For GaInS2 (single layer), we search for the biaxial strain in its plane that gives a minimum direct gap of 1.985 eV within 0.010 eV. The runs use optB86b-vdW in VASP 6.6.1. Calculations are available only at -1, -0.5, 0, +0.5 and +1 %.

The first run, at 0 %, gives 2.080 eV. The result is too high. To find the direction, we run at +0.5 % and obtain 1.981 eV. This value is close enough to 1.985 eV. The search is complete after two runs.